To find the strain along [110] under uniaxial stress that gives TiAl (P4/nmm) a Fermi velocity of 3.42 ×10⁵ m/s (within 0.01 ×10⁵ m/s), we ran a series of r2SCAN calculations in the unnamed code. Only the settings 0, +1, +2 and +3 % can be used here, so any value in between has to be judged from these runs.

The first run, at +1 %, gives 3.56 ×10⁵ m/s.
Since the value is too high and one run says nothing about direction, we add a run at +2 %, which yields 3.48 ×10⁵ m/s.
A straight line through the last two runs reaches the target at about +2.8 %. The nearest available setting is +3 %, which gives 3.42 ×10⁵ m/s.
This falls inside the tolerance, so no further runs are needed. In total the search took three runs.